Looking for the thickness of a film with (001) faces that puts the minimum direct gap of MgTa2O6 (P4_2/mnm) at 2.735 eV to within 0.020 eV, using PBE calculations in CP2K. The crystal structures were relaxed beforehand with PBEsol. The available settings are limited to 4.6, 9.2, 13.8 and 18.4 Å, and the answer must be sought among these.

Starting point 18.4 Å, result 2.765 eV.

Since the first run already used an extreme setting and its value was too high, the search can only move one way. 9.2 Å is next and gives 2.646 eV.

The target lies between the results at 9.2 Å and 18.4 Å, so next we tried 13.8 Å, in between. It gives 2.721 eV.

That matches 2.735 eV within the tolerance. Search finished.